For TiO2 (P2_1/c), we look for the thickness of a film with (001) faces at which the electron affinity comes to 5.01 eV within 0.02 eV. All runs use PBEsol and are done in VASP. Runs can be done at 4.9, 7.4, 9.9 and 12.3 Å, but not at any setting in between or beyond.

Our starting point is 9.9 Å, which gives 4.95 eV.

That is too low, and one run does not show which way to go, so a second run is made at 12.3 Å. It gives 5.00 eV. That meets the target of 5.01 eV. The search is complete after two runs.